The task is to find the biaxial strain in the (0001) plane at which Si7Sn9 (P3m1) has a volume per atom of 28.033 Å³, to within 0.050 Å³, using calculations with GFN1-xTB in tblite 0.8.0. The calculations in this exercise can only be run at the following settings: -1.5, -0.75, 0, +0.75 and +1.5 %.

We begin with a run at -0.75 %, which gives 27.888 Å³. Since the value is too low and stretching a crystal usually gives it more volume, there is no need to test settings on the other side. The next run, at 0 %, produces 28.161 Å³. Although the target of 28.033 Å³ lies between the results for -0.75 % and 0 %, which are neighbours among the available settings, neither result is close enough to count. The best we can report is 0 %, giving 28.161 Å³. Interpolating linearly between the two results suggests that the target would be reached at about -0.35 %.